Which of the 11 crystals that contain oxygen has a bulk modulus of 62.7 GPa, to within 6.0 GPa? The bulk modulus is calculated for one candidate at a time with MACE-MPA-0 in MACE.

Each candidate's formation energy has already been calculated. The values are summarised in the table below.

| candidate | formation energy (eV/atom) |
|---|---|
| Cu2GeSnO6 (R3) | -1.24 |
| HfTiSiGeO8 (Pm) | -2.79 |
| Hf2SiGeO8 (P2/c) | -3.06 |
| TiSiO4 (F-43m) | -3.04 |
| CaZnCu4O6 (Pmm2) | -1.20 |
| Al5BO (C2) | -0.43 |
| TiZnAg2O4 (P-3m1) | -1.43 |
| Ba3Zr2TiO9 (P-3m1) | -3.33 |
| BaPbSO6 (F-43m) | -1.25 |
| SrTi2SnO6 (P4/mmm) | -2.82 |
| Li2ZnSeO (P4/mmm) | -1.35 |

In earlier results for crystals that contain oxygen, crystals whose formation energy is higher mostly have a bulk modulus that is lower. This trend steers the search.

The search starts with Cu2GeSnO6. Its bulk modulus comes out at 176.4 GPa. Since the value is too high, Al5BO is tried next because of its higher formation energy of -0.43 eV/atom. Its result is 61.8 GPa. As this falls within the tolerance, the search ends with this crystal after two runs.